For LiGa2Pd (Heusler), the maximum zone-centre phonon frequency without LO shift is to reach 406.98 cm⁻¹, within 3.00 cm⁻¹. The pressure needed for this is found with PBEsol calculations in VASP 6.6.1. Runs are available only at 0, 5, 10 and 15 GPa.

The first setting is 0 GPa. It gives 358.00 cm⁻¹. Too low a result at the end of the range leaves only one direction open. The first run gave such a result. The next run therefore uses 5 GPa. It yields 384.09 cm⁻¹. A linear estimate from the last two runs puts the target near 9.4 GPa. The closest available setting is 10 GPa, which gives 405.80 cm⁻¹. This meets the target of 406.98 cm⁻¹ within the tolerance. The search is complete.

All runs described above are collected in the following table. They appear in the order of calculation.

```
pressure (GPa)  max. phonon at Γ, no LO shift (cm⁻¹)
0                                             358.00
5                                             384.09
10                                            405.80
```